# Which of the films with (110) faces that contain carbon has the wanted surface energy

Goal: a surface energy of 1.752 J/m², within 0.030 J/m². Candidates: 11 films with (110) faces that contain carbon. Method: SevenNet-0 in SevenNet, one candidate per run.

Earlier calculations provide the mean nearest-neighbour distance. The table shows it for each candidate.

| candidate | crystal structure | film | mean nearest-neighbour distance (Å) |
|---|---|---|---|
| Si2GeC(110) | I-42d | 7.0 Å | 1.9815 |
| Ge3C2(110) | Imm2 | 4.9 Å | 2.0067 |
| ZrTiCN(110) | P4/mmm | 6.7 Å | 2.1387 |
| TaVC2(110) | P4/mmm | 8.7 Å | 2.0891 |
| ZrHf2CN2(110) | I4mm | 9.1 Å | 2.2170 |
| Zr2HfCN2(110) | I4mm | 4.6 Å | 2.1705 |
| ZrHfCN(110) | P4/mmm | 6.9 Å | 2.2554 |
| TaC(110) | rock salt | 15.7 Å | 2.1941 |
| NbVC2(110) | P4/mmm | 4.4 Å | 2.0277 |
| Ti4CO(110) | I4_1md | 9.9 Å | 2.0743 |
| Nb5CN4(110) | I4/m | 9.9 Å | 2.1218 |

The rule for films with (110) faces that contain carbon is simple. A larger mean nearest-neighbour distance mostly comes with a higher surface energy. So mean nearest-neighbour distance guides the search.

The calculation for TaC(110) comes first. It gives a surface energy of 2.743 J/m². The result is above the target. We pick a crystal with a smaller mean nearest-neighbour distance. This is Si2GeC(110), at 1.9815 Å. It gives 0.926 J/m². Linear estimate for the mean nearest-neighbour distance: about 2.0781 Å. Nearest remaining candidate: Ti4CO(110), with 2.0743 Å. Result: 1.827 J/m². Above the target. The next candidate, NbVC2(110), has a smaller mean nearest-neighbour distance of 2.0277 Å. It gives 1.182 J/m². Answer: none. After four runs, the wanted mean nearest-neighbour distance should fall between 2.0277 Å and 2.0743 Å. None of the remaining candidates has a mean nearest-neighbour distance in that interval. The nearest result was Ti4CO(110)'s, at 1.827 J/m².